A target transverse strain of −0.5 %, with a tolerance of 0.1 %, is set for LuY2Ni3Sb3 (P3m1). The required strain along [11-20] under uniaxial stress is located by calculations with PBE in VASP. Runs are restricted to -2, -1, +1 and +2 %.

A value of 0.5 % results from the initial run at −2 %. Because a crystal that is stretched in one direction usually shrinks across it, and the value so far is too high, the search was moved to +1 %. A value of −0.2 % was found. A straight-line estimate through the last two points gives about +2.3 %. The nearest available setting is +2 %, and it yields −0.5 %. This is within the tolerance, and the search ends after three runs.